## Adjusting biaxial strain in the (010) plane to reach a chosen volume per atom in ZrHf2TiSi4 (Pm)

Goal: a volume per atom of 16.96 Å³ (within 0.03 Å³) for ZrHf2TiSi4 (Pm), to be reached by adjusting the biaxial strain in the (010) plane. All runs used PBE in VASP 6.6.1. Settings available for the runs: -1.6, -0.8, 0, +0.8 and +1.6 %. Nothing in between could be run.

A first calculation at 0 % gave 16.79 Å³. So far the result was too low. It is known that stretching a crystal usually gives it more volume. On that basis +0.8 % was chosen next. It gave 16.96 Å³. This result was close enough to the target of 16.96 Å³, within the tolerance, and the search was finished.